This search concerns Cu2AgPd3Sn2 (Pm): which share of Pd replaced by Au brings its density to 10.46 g/cm³, within 0.10 g/cm³? Each run is a calculation with WC in SIESTA. Runs may be made at 0, 33.3, 66.7 and 100 %. No other settings are possible.

Starting at 100 %, the result is 12.68 g/cm³. The first value, obtained at the extreme setting, exceeds the target. Only one side is left open, and the next run, with 66.7 %, gives 12.04 g/cm³.

Moving in the same direction, the next run is made at 33.3 %, since the last step fell short. The result is 11.29 g/cm³. The last step did not go far enough. Continuing to 0 % gives 10.48 g/cm³. This agrees with the target of 10.46 g/cm³ within the tolerance. The search stops.